# Crystals that contain magnesium screened for a target minimum direct gap

The question addressed here is which of 9 crystals that contain magnesium reaches a minimum direct gap of 1.70 eV, with a tolerance of 0.06 eV. It is answered by calculating the minimum direct gap with PBEsol in GPAW, candidate by candidate. The structural parameters on which these values rest were obtained in an earlier relaxation with r2SCAN. The values of the mean atomic mass, known beforehand for all candidates, are given in the table below.

```
candidate,mean atomic mass (u)
Mg2Cd2Te2SeS (Pmm2),79.96
MgZnHgTe3 (Cm),112.18
LiMgP (half-Heusler),20.74
MgZnO2 (P3m1),30.42
MgPb2TeO6 (Fm-3m),66.23
MgAl2C2 (P-3m1),20.46
MgSiAs2O8 (Amm2),27.52
Mg5Zn3Se4S4 (Cm),47.61
Mg5Te3Se2 (C2/m),66.23
```

Earlier results for crystals that contain magnesium show that those with a higher mean atomic mass mostly have a smaller minimum direct gap. This trend guides the choice of the next candidate.

Calculated first, Mg5Te3Se2 gives a minimum direct gap of 0.89 eV. With the value too low, MgZnO2 is chosen next for its lower mean atomic mass of 30.42 u. The calculation returns 1.67 eV. The result is within the tolerance, and the search ends with this crystal.